Identification of a crystal with a given density from among crystals that contain zinc

Using PBEsol in VASP, the density is calculated for one candidate after another, in order to find which of 13 crystals that contain zinc reaches 5.597 g/cm³ within 0.100 g/cm³.

The table below lists the mean atomic mass of each candidate, which is already known.

| candidate | structure | mean atomic mass (u) |
|---|---|---|
| MgZn7Cd2Te10 | Pm | 99.14 |
| Nb4Zn3Ga6Si3 | Pmm2 | 66.90 |
| ZnCd2Hg3Te6 | P3m1 | 138.13 |
| MgZn3CdSe5 | R3m | 72.77 |
| Zn3Cd2Te4Se | R3m | 101.03 |
| ZnPbS2 | P-6m2 | 84.17 |
| MgTaZnRe | F-43m | 114.21 |
| NbZn | P4/mmm | 79.14 |
| Zn2SeS | P3m1 | 60.45 |
| ZnPb3Se4 | P3m1 | 125.36 |
| Zn6SeS5 | P-4m2 | 52.63 |
| MgZn2SnO4 | P3m1 | 42.22 |
| Zn2AlAg2As | P4mm | 74.73 |

The choice is guided by earlier results for crystals that contain zinc: where the mean atomic mass is higher, the density is mostly higher as well. The first crystal calculated is Zn2SeS, with a result of 4.823 g/cm³. To raise the result, the search moves to a higher mean atomic mass: MgZn3CdSe5, with 72.77 u, gives 4.980 g/cm³. The last two results, joined by a straight line, point to a mean atomic mass of about 121.19 u. The nearest candidate left is ZnPb3Se4 (125.36 u), which gives 6.402 g/cm³. The last two results suggest, by a linear estimate, a mean atomic mass of about 95.59 u. MgZn7Cd2Te10 is closest among those left, at 99.14 u. It yields 5.547 g/cm³. The result matches the target of 5.597 g/cm³ within the tolerance, so this crystal is the one looked for, found after four runs.